We now seek, among 13 crystals of space group P-4m2, a crystal with a maximum zone-centre phonon frequency without LO shift of 220 cm⁻¹, allowing 20 cm⁻¹. The maximum zone-centre phonon frequency without LO shift is obtained with PET-OMat-S in UPET for one candidate after another.

Previous calculations provide the mean nearest-neighbour distance for all candidates. They are shown in the table that follows.

```
candidate	mean nearest-neighbour distance (Å)
Zn3CdO4	2.0349
CdCuS2	2.3548
KLiSnN2	2.2702
Ta2GeSnO8	2.0538
Al2SbAs	2.5594
Al3CuAs2Se2	2.4520
Al3CuAs2Te2	2.5254
Al3CuAs2S2	2.3759
Mn4Co2SiGe	2.4507
Cd2TeS	2.6712
InCuTe2	2.6704
Na2FeCoAs2	2.5657
Mg3CdO4	2.0277
```

Within crystals of space group P-4m2, earlier results show a larger mean nearest-neighbour distance mostly paired with a lower maximum zone-centre phonon frequency without LO shift, and this is what guides the choice here. First we calculate Al3CuAs2Te2, which gives 364 cm⁻¹. To bring the value down, we move to a larger mean nearest-neighbour distance and take Cd2TeS, at 2.6712 Å. The calculation gives 221 cm⁻¹. This crystal satisfies the search, which ends here after two runs.